This memo describes a search among 11 crystals of space group I-42m for one with a band gap of 0.7 eV, within 0.1 eV. Candidates are calculated one by one with BEEF-vdW in VASP.

The following table summarises the volume per atom of the candidates, taken from earlier calculations.

| candidate | volume per atom (Å³) |
|---|---|
| AlGaIn2Te4 | 32.8 |
| Hf3SnO8 | 11.5 |
| CdCu2SnSe4 | 26.1 |
| CdCu2SnTe4 | 32.1 |
| Mg2AlAgSe4 | 26.5 |
| Ga4CN2O | 12.3 |
| In4CN2O | 16.8 |
| HfSn3O8 | 11.9 |
| Al4CN2O | 11.1 |
| MgAg2SiSe4 | 26.5 |
| MgCu2SiSe4 | 23.1 |

Among crystals of space group I-42m, a larger volume per atom has in earlier results mostly gone with a smaller band gap. The choice of candidates is guided accordingly.

The initial candidate is AlGaIn2Te4, which gives 0.2 eV. Since the result falls short of the target, the next candidate should have a smaller volume per atom. This is MgAg2SiSe4 (26.5 Å³), which gives 0.7 eV. This crystal meets the target of 0.7 eV within the tolerance and is the one sought.